Using PBE in VASP, we calculate the volume per atom of 9 crystals that contain yttrium one by one until one comes within 0.4 Å³ of 22.5 Å³. The mean atomic mass is already known for every candidate, as listed below.

| candidate | mean atomic mass (u) |
|---|---|
| YGaN2 (P4/mmm) | 47 |
| YScAlIn2N5 (Imm2) | 46 |
| YAl3B2N6 (P3m1) | 23 |
| DyY2ClO4 (P4/mmm) | 55 |
| Y4NbBi2SbS14 (C2/m) | 65 |
| LaY2S3 (Immm) | 69 |
| YRu3SiSn (P-6m2) | 90 |
| LaYO3 (P3m1) | 55 |
| Y3Al3NiPd2 (P-6) | 69 |

In earlier results for crystals that contain yttrium, the crystals with a larger volume per atom were mostly the ones with a higher mean atomic mass, so we use the mean atomic mass to guide the search. We start with YAl3B2N6, which gives 10.2 Å³. That is too low, so we pick a crystal with a higher mean atomic mass next: LaY2S3, whose mean atomic mass is 69 u. It gives 22.5 Å³. So this crystal matches within the tolerance, and the search stops here.